The aim is to find, among 13 crystals of space group Pmma, one whose formation energy comes to -0.443 eV/atom, within 0.090 eV/atom. I ran PBEsol in VASP for one candidate at a time. Each candidate's mean nearest-neighbour distance is known from earlier calculations and is given in the following table.

```
candidate	mean nearest-neighbour distance (Å)
MgPb	3.2009
WGe	2.6773
ZrHfTa2W2	2.8325
HfTi2SiS8	2.3585
PtMo	2.7177
Ti2SiGe	2.5764
Pt2SiGe	2.4831
Sr6GeSnO2	2.6941
WGeO5	1.8340
LaHfNO2	2.1362
RuW	2.6752
LaGeNO2	2.0447
NbAg	2.7352
```

For crystals of space group Pmma, the earlier data suggest a pattern: the mean nearest-neighbour distance and the formation energy mostly rise together. So when I needed a higher formation energy, I looked at candidates with a larger mean nearest-neighbour distance.

For the first candidate, LaHfNO2, I obtained -2.861 eV/atom. Since the result was too low, the next candidate needed a larger mean nearest-neighbour distance. I chose MgPb, with 3.2009 Å, and got -0.084 eV/atom. Since the result was too high, the next candidate needed a smaller mean nearest-neighbour distance. I chose ZrHfTa2W2, with 2.8325 Å, and got -0.069 eV/atom. ZrHfTa2W2 did not follow the rule of thumb: its result moved away from the target. So the mean nearest-neighbour distance is only part of the picture, and the search continued. Since the result was too high, the next candidate needed a smaller mean nearest-neighbour distance. I chose Sr6GeSnO2, with 2.6941 Å, and got -1.527 eV/atom. A straight line through the last two results puts the target at a mean nearest-neighbour distance of about 2.7970 Å. Of the candidates left, NbAg comes nearest with 2.7352 Å, and it gave 0.236 eV/atom. To bring the value down, I turned to a crystal with a smaller mean nearest-neighbour distance. That was PtMo, at 2.7177 Å, which gave -0.361 eV/atom. That is the crystal I was looking for: PtMo, with -0.361 eV/atom, found in six runs.